The task is to find which of 14 crystals that contain lithium has a band gap of 3.37 eV, within 0.20 eV. The band gap is calculated for one candidate at a time with HSE06@PBE in GPAW. The crystal structures were relaxed beforehand with PBE. The mean atomic mass is already known for every candidate and is listed below.

| candidate | structure | mean atomic mass (u) |
|---|---|---|
| NaLiS | half-Heusler | 21 |
| NaLiPtH4 | I-4m2 | 33 |
| Li5NbO5 | C2/m | 19 |
| Na5Li2AgO4 | C2/m | 25 |
| Li6NCl3 | I4/m | 16 |
| Li2HfWS6 | R3 | 57 |
| LiPO2 | R-3m | 17 |
| Li5NCl2 | P2/m | 15 |
| K4Li2AsP | Amm2 | 35 |
| Na2LiBr2Cl | P3m1 | 41 |
| Ba2NaLiSb2 | P-62m | 91 |
| Li4Zn3CdP4 | P-43m | 38 |
| Na3LiH8Cl4O4 | C2/m | 14 |
| LiInBr2 | P4/mmm | 70 |

Earlier results for crystals that contain lithium show that those with a higher mean atomic mass mostly have a smaller band gap. This trend guides the choice of candidates here.

The search began with Li4Zn3CdP4. Its band gap came out as 2.04 eV. The result falls short of the target. The next candidate is therefore Li5NbO5, whose mean atomic mass is lower at 19 u. Its result was 5.04 eV. The straight line through the two latest results met the target at a mean atomic mass of about 30 u, and NaLiPtH4, at 33 u, was the nearest candidate left. It gave 3.24 eV. With a result of 3.24 eV, NaLiPtH4 lies within the tolerance. In total, three runs were needed.